For Mg5ZnO6 (P2/m), we look for the strain along [001] under uniaxial stress at which the minimum optical phonon frequency equals 141.7 cm⁻¹ within a tolerance of 0.6 cm⁻¹. The answer is found by running PBE calculations in VASP at several settings. The settings available for runs are -3.6, -2.4, -1.2 and 0 %, and each run uses exactly one of them.

The initial run is made at 0 % and gives 136.9 cm⁻¹. The search began at one end of the settings, where the result turned out too low. Only one direction was left open after that, and the following run, at -2.4 %, gave 145.5 cm⁻¹. From a straight line through the previous two points, the target should lie at about -1.3 %. The run at -1.2 %, the closest setting available, returns 141.4 cm⁻¹. This meets the target of 141.7 cm⁻¹ within the tolerance, and the search stopped after three runs in total.

All of the runs discussed so far are collected in the following table, in the order in which they were made.

```
strain (%)  min. optical phonon at Γ (cm⁻¹)
0                                     136.9
-2.4                                  145.5
-1.2                                  141.4
```